**Determination of the biaxial strain in the (100) plane at which MgMnZnN3 (Cc) attains a prescribed mean nearest-neighbour distance**

For MgMnZnN3 (Cc), the biaxial strain in the (100) plane is sought at which the mean nearest-neighbour distance amounts to 1.8726 Å, with a tolerance of 0.0009 Å. Calculations with PBE in Quantum ESPRESSO serve to find it. The settings open to calculation are restricted to -2.4, -1.2, 0, +1.2 and +2.4 %.

At 0 %, the first run yields 1.8654 Å.
Because the current result is too low and stretching a crystal usually moves its atoms apart, the search proceeds to +2.4 %. The value found there is 1.8726 Å.
The tolerance is thereby met, and no further runs are needed.